Here is a search problem. For MnFe3 (Pmm2), at which biaxial strain in the (010) plane does the density come to 8.980 g/cm³ within 0.020 g/cm³? The runs use PBE in GPAW. Only the settings -1.6, -0.8, 0, +0.8 and +1.6 % are open to us, so we work with these.

Run one is at 0 % and yields 8.881 g/cm³. With the result too low, we use a piece of physics: stretching a crystal usually lowers its density. That puts the next setting at -1.6 %, and the calculation gives 9.100 g/cm³. From the last two results, a straight line suggests about -0.72 %. So we try -0.8 %, the nearest available setting. The result is 8.989 g/cm³. That is close enough to the target of 8.980 g/cm³, and we can stop.